Suppose we need a crystal with a mean nearest-neighbour distance of 2.23 Å, within 0.02 Å, from a set of 12 crystals that contain niobium. Calculations with PBE in VASP are done for one candidate after another.

For each candidate, the mean atomic mass is known in advance, as listed here.

```json
[
  {"candidate": "CsNbF6", "structure": "R-3", "mean atomic mass (u)": 42.5},
  {"candidate": "Zr2Nb2MoC5", "structure": "R-3m", "mean atomic mass (u)": 52.4},
  {"candidate": "TaNbCr2O8", "structure": "C222", "mean atomic mass (u)": 42.2},
  {"candidate": "Nb3MoN4", "structure": "P-6m2", "mean atomic mass (u)": 53.8},
  {"candidate": "TiNb4N5", "structure": "I4/mmm", "mean atomic mass (u)": 49.0},
  {"candidate": "NbWMo", "structure": "Fmm2", "mean atomic mass (u)": 124.2},
  {"candidate": "Nb3VP4", "structure": "Pmm2", "mean atomic mass (u)": 56.7},
  {"candidate": "Nb2Co8CuMo", "structure": "P-4m2", "mean atomic mass (u)": 68.1},
  {"candidate": "NbCrS2O2", "structure": "Cmmm", "mean atomic mass (u)": 40.2},
  {"candidate": "TaNb2P3", "structure": "Amm2", "mean atomic mass (u)": 76.6},
  {"candidate": "NbMnAs2", "structure": "P-3m1", "mean atomic mass (u)": 74.4},
  {"candidate": "TaNb3As6P2", "structure": "Cm", "mean atomic mass (u)": 80.9}
]
```

Earlier results for crystals that contain niobium show that those with a higher mean atomic mass mostly have a larger mean nearest-neighbour distance. This guides the choice of the next candidate.

The first candidate is CsNbF6, and its mean nearest-neighbour distance comes out as 2.08 Å.

This is too low, so we turn to a crystal with a higher mean atomic mass: Nb3MoN4, with 53.8 u. It gives 2.22 Å.

This is the crystal we wanted, and the search ended after two runs.